Which of 13 crystals that contain zinc has a minimum direct gap of 0.5 eV, within 0.1 eV? The minimum direct gap is calculated with LDA in Quantum ESPRESSO, one candidate at a time.

The candidates and their known mean atomic masses:

| candidate | structure | mean atomic mass (u) |
|---|---|---|
| MgZnO2 | P-6m2 | 30 |
| Zn3CdSe4 | P-4m2 | 78 |
| Zn4CdTe5 | I-4m2 | 101 |
| SrZn2AsP | P3m1 | 65 |
| Zn2SiGeN4 | P2_1 | 36 |
| Li3Zn2SbO6 | C2/m | 31 |
| MgZnSeS | P3m1 | 50 |
| MgZnO2 | P-4m2 | 30 |
| MgZn2O3 | Cmc2_1 | 34 |
| ZnSe | wurtzite | 72 |
| Mg5ZnO6 | P-3m1 | 24 |
| MgZn5Se6 | P3m1 | 69 |
| TiZnWO6 | Cm | 44 |

Guide for crystals that contain zinc, from earlier results: a higher mean atomic mass mostly comes with a smaller minimum direct gap.

The search starts with MgZn2O3, which gives 1.7 eV. Too high, so next is SrZn2AsP, with its higher mean atomic mass (65 u). It comes out at 0.5 eV. That matches the target of 0.5 eV, so this is the crystal sought. The search ends after two runs.